To find the biaxial strain in the (001) plane for which the density of Ta5Ge3 (I4/mcm) is 14.242 g/cm³ (within 0.010 g/cm³), I ran a series of PET-OMAD-S calculations in UPET 0.3.1. Only -1, -0.5, 0, +0.5 and +1 % can be used as settings.

A first run at 0 % results in 14.318 g/cm³. The value so far is too high. Since stretching a crystal usually lowers its density, I moved to +0.5 %, which gave 14.243 g/cm³. This is within the tolerance of the target, so I stopped the search here.